For CdSe (wurtzite), the share of Cd replaced by Hg giving a mean nearest-neighbour distance of 2.6375 Å within 0.0004 Å is located by calculations with PBEsol in VASP. Runs can be performed at 0, 16.7, 66.7, 83.3 and 100 %, and at no other setting.

Starting at 66.7 %, the calculation returns 2.6461 Å. Too high so far. The direction cannot be inferred from a single run, so the next run is at 0 %, with a result of 2.6362 Å.

Since the results at 0 % and 66.7 % bracket the target, a run is made at 16.7 %, which lies between them. It gives 2.6383 Å. Neither 0 % nor 16.7 % gives a result within the tolerance of the target value, although the target of 2.6375 Å lies between their results and no setting lies between them. The best available result is 2.6383 Å, at 16.7 %. By linear interpolation, the target would be reached near 10 %.